Adjusting the pressure to obtain a given volume per atom in FeCo (CsCl type)

The aim here is to find the pressure that gives FeCo (CsCl type) a volume per atom of 11.301 Å³ within 0.030 Å³. All calculations were done with rSCAN in VASP. Only 0, 3, 6 and 12 GPa can be used as settings.

A first run at 0 GPa results in 11.360 Å³. I found the value to be too high. As pressure lowers the volume per atom, the next setting to try was 6 GPa, and it gave 11.047 Å³. Since the results at 0 GPa and 6 GPa bracket the target, the next run was at 3 GPa, between the two. It yields 11.198 Å³. No available setting meets the tolerance. The target of 11.301 Å³ lies between the results for 0 GPa and 3 GPa, which are neighbouring settings, but neither is close enough. The closer of the two is 0 GPa, with 11.360 Å³. A straight line between the two results reaches the target at about 1.1 GPa.

The following table gives the complete sequence of runs described above.

| pressure (GPa) | volume per atom (Å³) |
|---|---|
| 0 | 11.360 |
| 6 | 11.047 |
| 3 | 11.198 |